## Finding the pressure that gives K2CdHgCl6 (P4/mmm) a target lattice parameter c

Using SIESTA 5.4.2 with PBE, we search for the pressure at which K2CdHgCl6 (P4/mmm) has a lattice parameter c of 10.387 Å, to within 0.020 Å. Runs can be done at 0, 1.5, 3 and 4.5 GPa, but not at any setting in between or beyond.

Our starting point is 0 GPa, which gives 10.498 Å. The current result is too high. Given that pressure usually shortens the lattice parameters, the setting 1.5 GPa is the sensible next step, and it yields 10.373 Å. This result is close enough, so no further runs are needed.